This search targets a density of 4.81 g/cm³, within 0.02 g/cm³, for Ga4TeSe2S (R3m), varying the biaxial strain in the (0001) plane. All runs use PBE+D3(BJ) in VASP 6.6.1. Calculations are available only at the following settings: -2.4, -1.2, 0, +1.2 and +2.4 %.

Starting at 0 %, the calculation returns 4.95 g/cm³. It is known that stretching a crystal usually lowers its density. As the value was too high, the search moved to +2.4 %, and the result was 4.81 g/cm³. The deviation from the target is within the tolerance. The search therefore ends.